The question was which biaxial strain in the (001) plane gave Na3SbSe4 (I-43m) a volume per atom of 26.050 Å³, within 0.050 Å³. It was answered with calculations using PBEsol in the unnamed plane-wave code. The workflow allowed runs at -1, 0, +1 and +2 % and at no other settings.

A first calculation was made at 0 %. The result was 25.396 Å³. At this point the result was too low. It is known that stretching a crystal usually gives it more volume. The search therefore moved to +2 %, which gave 26.027 Å³. The tolerance was met at this point, and the search ended.